# Finding the right phonon-limited resistivity at 300 K among crystals of space group P6/mmm

To find which of 16 crystals of space group P6/mmm reached a phonon-limited resistivity at 300 K of 10.12 μΩ cm, within 2.00 μΩ cm, candidates were calculated singly with PBEsol in the unnamed plane-wave code. The Drude plasma energy of the candidates had been calculated before, and the values appear in the table below.

| candidate | Drude plasma energy (eV) |
|---|---|
| SrGa2Ag3 | 5.282 |
| YCu5 | 5.744 |
| Ti | 3.296 |
| NaAu2 | 7.300 |
| Hf | 4.051 |
| Ni3CuSn2 | 4.559 |
| TiCu2 | 5.142 |
| BaLi5 | 3.404 |
| BaAu2 | 4.220 |
| MgCu2 | 8.603 |
| SrGa2Pt3 | 5.620 |
| Cu2W | 4.633 |
| CaPd5 | 5.081 |
| SrGa2 | 3.895 |
| HfB2 | 4.746 |
| VB2 | 6.168 |

This rule held for crystals of space group P6/mmm in earlier results: those with a higher Drude plasma energy mostly had a lower phonon-limited resistivity at 300 K. It shaped the order of the search.

1. The search began with Cu2W, which gave 26.00 μΩ cm.
2. Since the value was above the target, VB2 was tried next, with a higher Drude plasma energy of 6.168 eV. The result was 7.60 μΩ cm.
3. According to a linear estimate, the target corresponded to a Drude plasma energy of about 5.958 eV. The best match left was YCu5, at 5.744 eV, giving 10.04 μΩ cm.

That was close enough to 10.12 μΩ cm, so this crystal was the one the search had been looking for. It took three runs.